# Finding the strain along [1-100] under uniaxial stress at which PbSb2O6 (P-31m) reaches a given volume per atom

We want to find the strain along [1-100] under uniaxial stress that brings the volume per atom of PbSb2O6 (P-31m) to 15.329 Å³, with a tolerance of 0.006 Å³, using SevenNet-l3i5 calculations in SevenNet 0.13.0. In this exercise the calculations can be carried out only at the settings -0.75, 0, +0.75 and +1.5 %, so the answer must be chosen from among these values.

Starting at -0.75 %, we find 15.253 Å³.

At this stage the value is too low. It is known that stretching a crystal usually gives it more volume, and so the setting +0.75 % should bring the value closer to the target. The run gives 15.317 Å³.

Since the last step helped but fell short, we go on to +1.5 %, which gives 15.347 Å³.

Both neighbouring settings, +0.75 % and +1.5 %, miss the target of 15.329 Å³, one from each side, and neither comes within the tolerance. We therefore take the closer, +0.75 %, with 15.317 Å³. A linear estimate between the two results suggests that the target would be met at about +1.05 %, a setting not among those available.